## Search over pressure for a target minimum direct gap of RbBr (rock salt)

Calculations with HSE06@PBE in GPAW 26.7.0 were used to find the pressure giving RbBr (rock salt) a minimum direct gap of 5.527 eV, within 0.020 eV. The crystal structures had been relaxed with r2SCAN beforehand. Only the settings 0, 1, 2, 3 and 4 GPa were available for the runs.

At 0 GPa, the first run gave 5.382 eV. After the first run at an extreme setting gave a value that was too low, the search was limited to settings on one side. The result for 2 GPa was 5.663 eV.

A linear estimate from the last two runs put the target at about 1.0 GPa. The run was made at 1 GPa, the nearest available, and gave 5.536 eV. That met the target of 5.527 eV within the tolerance, so the search stopped.